Volume per atom search among crystals of space group C2

Which of 15 crystals of space group C2 has a volume per atom of 29.931 Å³ within 0.800 Å³? Candidates calculated in turn with PBE using VASP.

Table of candidates with mean atomic mass, known in advance:

```
candidate,mean atomic mass (u)
Li4SiCO6,13.65
ScInSi2O7,29.81
Si2TeO3,38.63
MnZnSb2O7,43.26
ScGaN2,35.67
Ge3Sn3N8,49.01
V3Co3AsP,54.44
Ag6TeSCl2,87.78
Si3C2O10,17.88
GeO2,34.88
Al3GaBi2Sb2,101.52
Hf3WSi2,129.25
Na4SiCO6,19.00
Si2Se3S,54.19
Al5In3As2P6,50.94
```

Guide for the search: in earlier results for crystals of space group C2, volume per atom mostly rises with mean atomic mass, a higher mean atomic mass going with a larger volume per atom.

Si2TeO3 first. Result 20.028 Å³.

To bring the result up, Ag6TeSCl2 is calculated next, with a higher mean atomic mass of 87.78 u. It gives 24.636 Å³.

This is too low, so the next candidate has a higher mean atomic mass: Al3GaBi2Sb2, with 101.52 u. It gives 31.727 Å³.

Search closed without a match. From the results so far and the rule guiding the search, the wanted crystal should have a mean atomic mass between 87.78 u and 101.52 u. None of the untried candidates falls in that range. Closest result: Al3GaBi2Sb2, at 31.727 Å³. Stopped after three runs.